**Matching a prescribed ionisation energy within films that contain thallium**

Which of 8 films that contain thallium has an ionisation energy of 4.69 eV, to within 0.04 eV? The ionisation energy is obtained candidate by candidate from PBEsol calculations in VASP 6.6.1.

Values of band gap for the candidates, obtained in earlier calculations, are collected in the table below.

```
candidate             crystal structure                     film  band gap (eV)
Tl2FeGeTe4(100)                   I-42m                    8.2 Å          0.292
VTlO3(010)                         Pbcm                    5.5 Å          3.073
Tl2BiSbSe4(010)                    C2/m                    4.2 Å          1.544
RbTlO(100)                       P4/nmm                   12.7 Å          0.542
TlBiTeSe(11-20)                     R3m                    4.4 Å          1.227
Lu2Tl5Bi3Te10(11-20)                  –  11 Å, Lu at the surface          0.432
TlBiTe2(11-20)                     R-3m                    9.0 Å          0.575
TlBr(110)                     rock salt                    9.3 Å          2.672
```

Earlier calculations on films that contain thallium indicate that band gap and ionisation energy mostly rise together: a larger band gap usually accompanies a higher ionisation energy. The candidates are chosen accordingly.

For the first candidate, VTlO3(010), the calculation gives 7.12 eV. This is too high, so a crystal with a smaller band gap is taken next: TlBiTe2(11-20), whose band gap is 0.575 eV. It gives 4.49 eV. As the result falls short of the target, the next candidate has a larger band gap. This is TlBiTeSe(11-20), at 1.227 eV, which gives 4.78 eV. The search ended without a match. The results so far and the rule that guided the search place the wanted crystal at a band gap between 0.575 eV and 1.227 eV, but none of the untried candidates lies in that range. The closest result was that of TlBiTeSe(11-20), at 4.78 eV.